The question was at which strain along [001] under uniaxial stress the volume per atom of B2AsN (P-4m2) reaches 9.766 Å³, within 0.009 Å³. We answered it with optPBE-vdW calculations in VASP 6.6.1. Only the settings -1.6, -0.8, 0, +0.8 and +1.6 % were available for the runs.

We started at 0 %, which gave 9.814 Å³. Because stretching a crystal usually gives it more volume and the last result was too high, the next setting followed directly: -0.8 %. Its run gave 9.768 Å³. This was close enough to 9.766 Å³, which ended the search after two runs.